My aim was to find a crystal among 13 crystals that contain aluminium with a formation energy of -0.6287 eV/atom, allowing a deviation of 0.1000 eV/atom. Each candidate was calculated separately with PBEsol in VASP 6.6.1. Earlier calculations give the volume per atom for every candidate. I list them below.

| candidate | structure | volume per atom (Å³) |
|---|---|---|
| Al2In3BN6 | Cm | 12.015 |
| Mg2Sc3AlO8 | R-3m | 11.296 |
| YAlAs2 | P3m1 | 27.763 |
| AlGa2BP4 | R3m | 18.011 |
| Al6Co2Ni | P-31m | 13.387 |
| Al3Ga4As7 | R3m | 22.789 |
| YAl4InN6 | P3m1 | 12.386 |
| BaHfAl2O6 | P2_1/m | 13.686 |
| SrAl2H2 | P-3m1 | 16.010 |
| AlB3N4 | Amm2 | 7.019 |
| Al3GaCu4O8 | P-3m1 | 10.179 |
| Al3GaIr4 | Im-3m | 13.475 |
| Cr2AlCuS6 | R3 | 16.468 |

My choice was guided by a trend in earlier results for crystals that contain aluminium: those with a larger volume per atom mostly also have a higher formation energy. For Al3GaIr4, the first candidate, I got a formation energy of -0.8024 eV/atom. To bring the result up, I went to BaHfAl2O6, which has a larger volume per atom (13.686 Å³). Its result was -2.9510 eV/atom. The result of BaHfAl2O6 went against the trend I had assumed, which means the volume per atom does not explain everything. I continued with the remaining candidates. Since the result was below the target, I moved to a larger volume per atom and tried Al3Ga4As7 (22.789 Å³), which gave -0.3643 eV/atom. To bring the result down, I went to Cr2AlCuS6, which has a smaller volume per atom (16.468 Å³). Its result was -0.6374 eV/atom. That meets the target of -0.6287 eV/atom within the tolerance, so this is the crystal I wanted, found after four runs.